The band gap of Sn2SeS (Pmc2_1) depends on the number of layers. We look for the setting that gives 1.246 eV, within 0.030 eV. Each run uses HSE06@PBE in GPAW. All structures are first relaxed with rev-vdW-DF2. Only then do we compute the values. We restrict the search to the settings we can compute, which are 1, 2, 3 and 4 layers.

The search starts at 1 layer, with a result of 1.728 eV. The first run used a setting at one end of the range and gave a value that is too high. Only settings on one side remain. The next run therefore uses 2 layers, which gives 1.403 eV. The change helps, but too little. The next run goes further, to 4 layers, and yields 1.091 eV. The target falls between the runs at 2 layers and 4 layers. We test 3 layers in between. The result is 1.244 eV. This meets the target of 1.246 eV. The search ends.